At what pressure does the lattice parameter a of SiO2 (P3_121) reach 4.7106 Å, to within 0.0200 Å? We answer this with calculations using PET-MAD-S 1.6 in UPET 0.3.1. Only the settings 0, 3, 6, 9 and 12 GPa are open to calculation, and no values in between can be tried.

Our first calculation is made at 0 GPa. It gives 4.9239 Å. So far the value is too high. Physics gives a clear hint here: pressure usually shortens the lattice parameters. Following that hint, we move to 3 GPa and obtain 4.7992 Å.

The last two points, joined by a straight line, reach the target at about 5.1 GPa. At 6 GPa, the nearest setting, the result is 4.7037 Å. The run at 6 GPa, with 4.7037 Å, meets the target, and we stop after three runs.